The question here is which biaxial strain in the (010) plane sets the volume per atom of InSbAsP (Pmm2) to 22.14 Å³, within 0.05 Å³, and we answer it with PBEsol calculations in VASP. The available settings are -1.5, -0.75, 0, +0.75 and +1.5 %, and no others.

The search begins at 0 %, where the result is 22.44 Å³.

The value so far is too high. Since stretching a crystal usually gives it more volume, the next run moves to −0.75 %, which gives 22.17 Å³.

The value falls within the tolerance, and the search concludes here.